We want to find the volume per atom at which AlN (zinc blende) has a pressure of 0.1 GPa, to within 0.2 GPa. The calculations are done with PBE0 in the unnamed plane-wave code. In this protocol, the allowed settings are fixed to 10.394, 10.417, 10.43 and 10.671 Å³. Intermediate settings cannot be run.

At 10.671 Å³, the first calculation gives −5.3 GPa.

Known from physics: a smaller volume means a higher pressure. With the current value too low, the search moves to 10.43 Å³ and obtains −0.7 GPa.

Drawing a straight line through the last two results, we expect the target near 10.388 Å³. The closest setting we can use is 10.394 Å³. It gives 0.0 GPa.

Since this value is within the tolerance, we stop here, after three runs.